To find the biaxial strain in the (001) plane that brings the mean nearest-neighbour distance of TaAlO4 (Cmc2_1) to 1.8440 Å (within 0.0005 Å), I ran a series of PBEsol calculations with VASP. Only the following settings are available for the runs: 0, +0.75, +1.5 and +2.25 %.

A first calculation at +1.5 % comes out at 1.8474 Å. The value so far is too high. Since stretching a crystal usually moves its atoms apart, the next setting to try is +0.75 %, and that gives 1.8441 Å. That is within the tolerance, so the search stops here.